The aim of this experiment is to find the biaxial strain in the (0001) plane at which AlB2 (P6/mmm) has a density of 3.35 g/cm³, with a tolerance of 0.01 g/cm³. The runs use PBEsol in VASP 6.6.1. The possible settings for a run are limited to -4.5, -3, -1.5 and 0 %, so the answer has to be found among these values.

The first run, at 0 %, gives 3.18 g/cm³.

Because stretching a crystal usually lowers its density, a result that is too low tells us which side to search next. The protocol takes -3 % and obtains 3.35 g/cm³. The result lies close enough to the target of 3.35 g/cm³, and the search stops after two runs.